The question here is which of 8 point defects in crystals that contain sulfur has a maximum gap near the Fermi level of 1.20 eV, within 0.08 eV. We calculate the maximum gap near the Fermi level one candidate at a time, with r2SCAN in GPAW 26.7.0.

Here is the change in volume per atom for each candidate, as found in earlier calculations.

```
candidate   crystal structure                      defect  change in volume (%)
SrCa4S5                  R-3m  Br-doped, cell of 30 atoms                  0.57
GeSnTeS                   R3m                     14.3% P                 -0.58
Zn3Se2S                  P3m1   P-doped, cell of 24 atoms                  0.07
Pb3TeS2                 P-3m1  Cl-doped, cell of 24 atoms                 -0.82
InAgS2                  I-42d  Zn-doped, cell of 32 atoms                 -0.35
Tl2SnAs2S6                P-3  Pb-doped, cell of 33 atoms                  0.96
BaS                 rock salt                      25% La                 -7.28
ZnS               zinc blende  As-doped, cell of 32 atoms                  0.86
```

For point defects in crystals that contain sulfur, earlier calculations suggest that change in volume per atom and maximum gap near the Fermi level tend to rise together. The choice of the next candidate follows this trend. Our first calculation is for GeSnTeS with 14.3% P, with a result of 0.29 eV. Since we fell short, the next choice is Pb-doped Tl2SnAs2S6, with a larger change in volume per atom of 0.96 %. Its result is 1.25 eV. This crystal meets the target within the tolerance. The search took two runs in total.